# Screening crystals that contain germanium by band gap

The goal here is to find, among 11 crystals that contain germanium, one with a band gap of 2.00 eV, within 0.08 eV. Candidates were calculated one after another with HSE06@PBE in GPAW. Be aware that the structures were not relaxed with the same method. The relaxation was done earlier with rev-vdW-DF2. For each candidate the mean atomic mass is already known. It is listed here.

<table>
<tr><th>candidate</th><th>mean atomic mass (u)</th></tr>
<tr><td>GeC (P-6m2)</td><td>42.32</td></tr>
<tr><td>ZnGeO2 (Pnma)</td><td>42.50</td></tr>
<tr><td>ZnGe2O3 (P4mm)</td><td>43.11</td></tr>
<tr><td>GeS (wurtzite)</td><td>52.34</td></tr>
<tr><td>Ge5O6 (P2_1/c)</td><td>41.74</td></tr>
<tr><td>GeBi3SbS7 (P3m1)</td><td>87.15</td></tr>
<tr><td>Ge7SnSe8 (Cm)</td><td>78.68</td></tr>
<tr><td>MgGeO2 (C2/m)</td><td>32.23</td></tr>
<tr><td>Ge3SnI8 (P3m1)</td><td>112.65</td></tr>
<tr><td>Ge4S3O (Pm)</td><td>50.34</td></tr>
<tr><td>GeSnS2 (P4/nmm)</td><td>63.86</td></tr>
</table>

Earlier results for crystals that contain germanium show that those with a higher mean atomic mass mostly have a smaller band gap. This guides the choice of the next candidate.

A first calculation for GeSnS2 yields a band gap of 0.55 eV. Since the value is too low, the next candidate should have a lower mean atomic mass. That is Ge5O6, at 41.74 u, and it yields 2.97 eV. A linear estimate from the last two results points to a mean atomic mass near 50.61 u. The closest remaining candidate is Ge4S3O, at 50.34 u, which yields 1.45 eV. A straight line through the last two results puts the target at a mean atomic mass of about 47.23 u. Of the crystals left, ZnGe2O3 comes nearest (43.11 u), and it gives 1.98 eV. The search is finished: this is the crystal that was sought, found after four runs.